# Setting the volume per atom of ZnCu2GeSe4 (I-42m) by strain along [100] under uniaxial stress

Calculations with PBEsol in the unnamed plane-wave code determine at which strain along [100] under uniaxial stress the volume per atom of ZnCu2GeSe4 (I-42m) reaches 21.21 Å³, to within 0.01 Å³. No setting other than -3.6, -2.4, -1.2 and 0 % can be run.

Starting at -2.4 %, the value is 21.27 Å³.

The value so far is too high. Since stretching a crystal usually gives it more volume, the next run uses -3.6 %, which gives 21.21 Å³.

This is within the tolerance, so the search ends.